Maximum zone-centre phonon frequency without LO shift across crystals that contain indium

Question: which of 12 crystals that contain indium has a maximum zone-centre phonon frequency without LO shift of 607.17 cm⁻¹, within 10.00 cm⁻¹? We calculate the maximum zone-centre phonon frequency without LO shift one candidate at a time, using SevenNet-l3i5 in SevenNet 0.13.0.

Earlier calculations cover the bulk modulus of each candidate. The values are collected in this table.

| candidate | structure | bulk modulus (GPa) |
|---|---|---|
| In5Sb4As | R3m | 39 |
| ScInN2 | P4/mmm | 177 |
| Sc4InN5 | Immm | 192 |
| AlIn4N5 | R3m | 135 |
| AlIn6N7 | C2/m | 143 |
| AlInS3 | R32 | 84 |
| YGa2InO6 | R3 | 165 |
| AlGa2InS6 | Cm | 26 |
| TiIn3O6 | R3 | 131 |
| GaInAsN | R3m | 73 |
| AlIn2SbAs2 | Imm2 | 50 |
| ZnIn4CdO8 | F-43m | 137 |

The choice is guided by earlier results for crystals that contain indium. They show that a higher bulk modulus mostly comes with a higher maximum zone-centre phonon frequency without LO shift. Candidate 1 is ZnIn4CdO8. It gives 591.21 cm⁻¹. Since the value is too low, we look for a higher bulk modulus. AlIn6N7 has 143 GPa. It gives 563.48 cm⁻¹. The rule of thumb fails for AlIn6N7. Its result moved away from the target, so the bulk modulus is not the whole story. Since the value is too low, we look for a higher bulk modulus. YGa2InO6 has 165 GPa. It gives 605.82 cm⁻¹. This is the crystal the search was after. It took three runs to find it.